The workflow varies the pressure for H4CSN2 (Pnma). It stops when the calculated density is within 0.02 g/cm³ of 2.01 g/cm³. All runs use PET-OMat-S+D3(BJ) in UPET 0.3.1. Runs are possible only at the following settings: 0, 2, 4, 6 and 8 GPa.

The starting setting is 0 GPa. The calculated value there is 1.53 g/cm³.

The current value is too low. It is known that pressure raises the density. The search therefore moves to 2 GPa, which gives 1.72 g/cm³.

The last step fell short. The search continues past it, at 6 GPa. The calculation gives 1.92 g/cm³.

A linear estimate from the last two runs puts the target near 7.8 GPa. The closest setting that can be used is 8 GPa. It gives 2.00 g/cm³.

The result is close enough to the target. The search finishes after four runs.

The table that follows gives all runs in the sequence in which they were carried out.

```
pressure (GPa)  density (g/cm³)
0                          1.53
2                          1.72
6                          1.92
8                          2.00
```